# The minimum direct gap of H4CSN2 (Pnma) as a function of the pressure

This section asks which pressure gives H4CSN2 (Pnma) a minimum direct gap of 3.037 eV, within 0.030 eV. Each run is an SG4 calculation in VASP. All calculations start from structures that had already been relaxed with HSE06+D3. Runs can be carried out at 0, 2, 4, 6 and 8 GPa but not in between or beyond these settings.

The first run, at 2 GPa, gives 3.235 eV. This is too high, and a single run does not show which way to go, so a second run follows at 4 GPa. It gives 3.100 eV. The last step went the right way but not far enough, so we continue to 6 GPa. It gives 3.021 eV. The result falls within the tolerance, which completes the search in three runs.